At which pressure does the band gap of MnBr2 (C2/m) come to 1.39 eV, to within 0.01 eV? Calculations with vdW-DF-C09 in SIESTA are used to answer this. Calculations are available only at the following settings: 0, 0.5, 1 and 1.5 GPa.

The initial setting is 0 GPa, and the corresponding result is 1.50 eV. At the extreme setting used first, the value was too high. This leaves only the settings on one side to be tried. The run at 1 GPa gives 1.43 eV.

Linear estimation from the two latest results suggests a setting of about 1.57 GPa. The nearest one available, 1.5 GPa, returns 1.39 eV. This value meets the target of 1.39 eV within the tolerance, which concludes the search.